Goal: find a crystal among 14 films with (001) faces that contain tungsten with a surface energy of 2.962 J/m² ± 0.200 J/m². Each candidate gets its own SevenNet-l3i5 run in SevenNet. Here is the mean nearest-neighbour distance for each candidate, taken from earlier calculations.

\begin{tabular}{lrrr}
\hline
candidate & crystal structure & film & mean nearest-neighbour distance (Å) \\
\hline
WMo2Si2Ge4(001) & C2/m & 12.5 Å & 2.61 \\
TiW2(001) & Fmmm & 13.3 Å & 2.68 \\
W3Si4Ge2(001) & C2/m & 13.7 Å & 2.57 \\
CuW(001) & Cmme & 8.0 Å & 2.60 \\
PtW(001) & Pmma & 15.0 Å & 2.73 \\
NiWO4(001) & P2/c & 5.0 Å & 1.83 \\
WP(001) & Pnma & 12.5 Å & 2.45 \\
TaW2(001) & Fmmm & 6.8 Å & 2.77 \\
Ti2NbWO8(001) & Immm & 10.2 Å & 1.93 \\
WSi2(001) & I4/mmm & 11.7 Å & 2.64 \\
ZnWO4(001) & P2/c & 10.0 Å & 1.88 \\
W(001) & bcc & 8.0 Å & 2.67 \\
W2MoSi6(001) & C222 & 6.6 Å & 2.52 \\
ReW2(001) & Fmmm & 6.6 Å & 2.67 \\
\hline
\end{tabular}

For films with (001) faces that contain tungsten, previous results show the surface energy is mostly higher where the mean nearest-neighbour distance is larger. We use this to pick the next candidate.

Starting with WP(001), the calculated surface energy is 1.684 J/m².

The result is below the target, so the next candidate should have a larger mean nearest-neighbour distance. TaW2(001) has 2.77 Å and comes out at 3.015 J/m².

That is the one. Finished after two runs.